## Choosing the pressure for a desired lattice parameter a in Sr2CaTi3O9 (P4/mmm)

Using PET-MAD-S 1.6 as run in UPET 0.3.1, calculations are performed for Sr2CaTi3O9 (P4/mmm) at several values of the pressure until its lattice parameter a lies within 0.002 Å of 3.877 Å. The calculations are possible at the settings 0, 1.5, 3, 4.5 and 6 GPa and at no others.

As a starting point, a run at 0 GPa yields 3.888 Å. So far the value is too high. Since pressure usually shortens the lattice parameters, the next setting should lie on the side that corrects this, and 1.5 GPa was chosen. It gave 3.877 Å. This is within the tolerance, and the search ends here after two runs.